**Screening crystals with the rock-salt structure for a target band gap**

Among 9 crystals with the rock-salt structure, one with a band gap of 3.37 eV, within 0.30 eV, is sought. Calculations with TPSS in Quantum ESPRESSO are run one candidate at a time. The crystal structures were relaxed beforehand with another method, r2SCAN. The table below gives the mean atomic mass of each candidate, which is already known.

```json
[
  {"candidate": "BaO", "mean atomic mass (u)": 76.66},
  {"candidate": "LiCl", "mean atomic mass (u)": 21.20},
  {"candidate": "ZrC", "mean atomic mass (u)": 51.62},
  {"candidate": "CdO", "mean atomic mass (u)": 64.20},
  {"candidate": "MgO", "mean atomic mass (u)": 20.15},
  {"candidate": "LiF", "mean atomic mass (u)": 12.97},
  {"candidate": "SrS", "mean atomic mass (u)": 59.84},
  {"candidate": "PdO", "mean atomic mass (u)": 61.21},
  {"candidate": "LiBr", "mean atomic mass (u)": 43.42}
]
```

Among crystals with the rock-salt structure, a higher mean atomic mass mostly goes with a smaller band gap. This follows from earlier results and guides the search. First, CdO is calculated. The result is 0.00 eV. This is under the target. Next is LiBr, with a lower mean atomic mass of 43.42 u. The result is 5.20 eV. The last two results, on a straight line, put the target near 50.73 u in mean atomic mass. The nearest remaining candidate, ZrC (51.62 u), gives 0.00 eV. This search closes without a result. The target is 3.37 eV. The results so far place the wanted mean atomic mass between 43.42 u and 51.62 u. No untried candidate has a value there. The best result was 5.20 eV, for LiBr.